Finding the pressure that gives AlGaIn2O6 (P-6m2) the wanted lattice parameter c

We want the pressure that brings the lattice parameter c of AlGaIn2O6 (P-6m2) to 11.82 Å, allowing 0.01 Å either way. Calculations with LDA in the unnamed code settle this. The settings we can compute are limited to 0, 2, 4 and 8 GPa.

To begin with, we calculate at 0 GPa and get 11.86 Å.

So far the result is too high. We know that pressure usually shortens the lattice parameters, and that points the search toward 2 GPa. The run with 2 GPa gave 11.82 Å. That is inside the tolerance for a target of 11.82 Å, so we stop after two runs.